In3AsP2 (P3m1): finding the biaxial strain in the (0001) plane for a given in-plane stress

Search for the biaxial strain in the (0001) plane that brings the in-plane stress of In3AsP2 (P3m1) to -2.56 GPa, within 0.30 GPa. The values are calculated with PBE+D3 in VASP 6.6.1. The set of possible settings is fixed. It consists of -2, -1, +1 and +2 %.

A first calculation at +2 % yields 2.35 GPa. Because more stretching needs more tensile stress and the current value is too high, the next setting to try is +1 %. This yields 1.22 GPa. Draw a straight line through the last two results. It meets the target at roughly -2.3 %. Next run: -2 %, giving -2.70 GPa. The result is close enough to the target -2.56 GPa. No further run is needed.